The task is to find the strain along [010] under uniaxial stress at which YSc2Al2InN6 (C2) has a minimum direct gap of 2.06 eV, within 0.01 eV. Calculations with PBE, run in CP2K, provide the answer. The available runs cover -1.6, -0.8, 0, +0.8 and +1.6 % and nothing in between.

At 0 %, the first calculation yields 2.01 eV. The value is below the target. One point gives no direction, so we try −0.8 % next and get 2.04 eV. Drawing a straight line through the last two points puts the target near −1.33 %. The closest setting we can use is −1.6 %, and it yields 2.06 eV. This lies close enough to the target to end the search.

All of the runs discussed above are gathered here in the order they were performed.

```
strain (%)  minimum direct gap (eV)
0                              2.01
−0.8                           2.04
−1.6                           2.06
```